The question here is which of 10 crystals of three elements has an effective hole mass of 1.2 mₑ, within 0.1 mₑ. We calculate the effective hole mass one candidate at a time, with PBE in SIESTA. The structures used here were relaxed beforehand with PBEsol. From earlier calculations, the minimum direct gap of every candidate is already known:

| candidate | structure | minimum direct gap (eV) |
|---|---|---|
| ScTaO4 | P-4m2 | 2.948 |
| AlBO3 | R-3c | 5.989 |
| ZrSiO4 | R-3m | 1.506 |
| YAlN2 | P-6m2 | 0.450 |
| AlInP2 | F-43m | 1.286 |
| CsInO2 | P6_3/mmc | 2.146 |
| Al7AsP6 | Cm | 1.774 |
| Ag5I2Cl3 | Immm | 1.058 |
| Zn3BeO4 | P3m1 | 1.491 |
| Ti3SiO8 | C2/m | 1.444 |

Among crystals of three elements, a larger minimum direct gap has mostly gone with a larger effective hole mass in earlier results, and the search uses this to choose candidates.

First up is Ag5I2Cl3. The calculation gives an effective hole mass of 0.8 mₑ.

The result is below the target. Next is CsInO2, whose minimum direct gap is larger at 2.146 eV, and it comes out at 0.9 mₑ.

From the last two results, a linear estimate gives a minimum direct gap of about 5.410 eV. AlBO3, at 5.989 eV, is the closest remaining candidate, and the calculation gives 1.3 mₑ.

That matches 1.2 mₑ within the tolerance, so this crystal is the one, found after three runs.